**Search of crystals of space group R3m that contain tin by maximum zone-centre phonon frequency without LO shift**

Task: among 14 crystals of space group R3m that contain tin, find one with a maximum zone-centre phonon frequency without LO shift of 189.28 cm⁻¹, within 20.00 cm⁻¹. Each candidate is calculated in turn with PBEsol in the unnamed code.

We already have the mean nearest-neighbour distance of each candidate from earlier calculations. They are listed below.

| candidate | mean nearest-neighbour distance (Å) |
|---|---|
| InAgSn | 2.927 |
| Si3Ge4Sn | 2.421 |
| SiGeSn2 | 2.579 |
| CdSnPb2Se4 | 2.945 |
| GaAgSn | 2.783 |
| ZnSnAsP | 2.447 |
| Ge5Sn3 | 2.554 |
| GeSn4Te2S3 | 2.859 |
| GeSnTeSe | 2.854 |
| Si7Sn3 | 2.414 |
| CuAgSn | 2.665 |
| ZrSnO3 | 2.061 |
| TiSnPb2O6 | 2.070 |
| SnPbO3 | 2.112 |

Earlier results for crystals of space group R3m that contain tin help here. In these, the maximum zone-centre phonon frequency without LO shift is mostly lower when the mean nearest-neighbour distance is larger.

1. Ge5Sn3 is calculated first. Its maximum zone-centre phonon frequency without LO shift is 263.77 cm⁻¹.
2. The result is above the target. We pick a crystal with a larger mean nearest-neighbour distance. This is CuAgSn, at 2.665 Å. It gives 191.19 cm⁻¹.

CuAgSn meets the target with 191.19 cm⁻¹.